The aim is to locate the biaxial strain in the (001) plane for which NiPtSiGe (Pmn2_1) has a mean nearest-neighbour distance of 2.4043 Å, accurate to 0.0008 Å, and VASP 6.6.1 calculations at the PBEsol level serve this purpose. It should be kept in mind that the available settings are limited to -1.2, 0, +1.2 and +2.4 %.

A calculation at -1.2 % provides the starting value of 2.3933 Å.

The result so far was too low, and since stretching a crystal usually moves its atoms apart, the next run used +1.2 %, which gave 2.4044 Å. The result is therefore close enough to the target, and the search concluded after two runs.